The question now is which of 11 crystals that contain iron has a maximum zone-centre phonon frequency without LO shift of 246.3 cm⁻¹, to within 20.0 cm⁻¹. I calculate the maximum zone-centre phonon frequency without LO shift with MACE-MPA-0 in MACE, one candidate at a time.

The following table gives the mean atomic mass of the candidates, which is known beforehand.

```
candidate,structure,mean atomic mass (u)
Zn2Fe6BN,P4/mmm,49
FeNiRu2,C2/m,79
Al2Ga3Fe5,C2/m,54
MnFe4CoNi2,P4/mmm,57
CaLaTiFeO6,F-43m,38
Al4FeHgSe8,F-43m,71
FePd2Ir,Heusler,115
MnFeNiCu,Pmmm,58
CrFeO3,R32,31
La2VFeO6,P4/mmm,48
Nb2MnFe,P4/mmm,74
```

Within crystals that contain iron, earlier results point to a trend: the mean atomic mass and the maximum zone-centre phonon frequency without LO shift mostly move in opposite directions. I choose the next candidate with this in mind. The first candidate is CaLaTiFeO6. It gives 662.9 cm⁻¹. That is too high, so I turn to a crystal with a higher mean atomic mass: FeNiRu2, at 79 u. It gives 202.4 cm⁻¹. From a linear estimate based on the last two results, the target should lie near a mean atomic mass of 75 u. The closest remaining candidate is Nb2MnFe (74 u). It gives 256.5 cm⁻¹. The result lies within the tolerance of the target, which makes this the crystal I wanted.